Calculations with HSEsol in VASP are used to find the biaxial strain in the (010) plane at which the minimum direct gap of W3MoSe8 (Pmm2) comes to 1.51 eV, within 0.01 eV. Structural relaxation had been done earlier, with PBE+D3(BJ). Runs are possible at -1.5, -0.75, 0, +0.75 and +1.5 %, and not at any setting in between.

The first run, at +0.75 %, gives 1.64 eV. The value is above the target, and a single run does not show which way to go. A second run at 0 % gives 1.60 eV.

A linear estimate from the last two results places the target near -1.69 %, so the next run is at -1.5 %, the closest setting. It gives 1.51 eV. This is close enough to the target to fall within the tolerance, and the search finishes with three runs.